### Finding a crystal with a given effective electron mass among crystals that contain nitrogen

The aim is to identify, among 12 crystals that contain nitrogen, one with an effective electron mass of 0.580 mₑ (within 0.080 mₑ), calculating candidates one after another with PBEsol in VASP 6.6.1.

Listed below is the band gap for each candidate, as known from earlier calculations.

```
candidate	band gap (eV)
ZrHfN2F2 (P-4m2)	3.387
Al3P2N (Cmc2_1)	1.813
Y3AlN4 (P3m1)	1.588
Sc5InN6 (P2/m)	0.423
AlGa4InN6 (P3)	1.754
Sc2Al3BN6 (Cm)	2.825
YSc2In3N6 (Imm2)	0.485
AlInBN3 (Cm)	1.738
Al7InN8 (P3m1)	1.416
KNa2N9 (C2/m)	4.096
ZnN2O6 (Pa-3)	3.374
Sr2H3NO6 (P-62m)	2.732
```

Since, for crystals that contain nitrogen, a larger band gap has mostly been found together with a larger effective electron mass, this trend served as a guide for the choice.

The first candidate is Sr2H3NO6, with a calculated effective electron mass of 2.309 mₑ. As the value is above the target, AlGa4InN6 is chosen next for its smaller band gap of 1.754 eV, and it gives 0.174 mₑ. From a straight line through the two most recent results, the target corresponds to a band gap of roughly 1.940 eV. The nearest remaining candidate, Al3P2N (1.813 eV), gives 0.351 mₑ. No crystal meeting the criterion was found. Taken together, the computed results and the search rule place the required band gap between 1.813 eV and 2.732 eV, and none of the candidates not yet computed lies in this window. The nearest value obtained was 0.351 mₑ, for Al3P2N.